Screening crystals of space group P312 by elastic constant C11

The search covers 9 crystals of space group P312 and seeks an elastic constant C11 of 72 GPa, within 9 GPa, using PBE in VASP for one candidate after another.

The table below lists the formation energy for each candidate, taken from earlier calculations.

```
candidate,formation energy (eV/atom)
NaCaLaBr6,-1.996
CaNbAsO6,-2.273
CdMoSnO6,-1.584
Ta6CN2,-0.840
TaPbAsO6,-1.866
BaLiGaF6,-3.160
BaNaGaF6,-3.117
LiPtClO6,-0.177
NaCaLaCl6,-2.273
```

Among crystals of space group P312, a higher formation energy mostly goes with a higher elastic constant C11, according to earlier results. The search uses this to choose candidates.

1. Starting with Ta6CN2, the search obtains 474 GPa.
2. The result exceeds the target. The search moves to a lower formation energy and takes BaLiGaF6 (−3.160 eV/atom), which gives 77 GPa.

This matches the target of 72 GPa, and the search ends after two runs.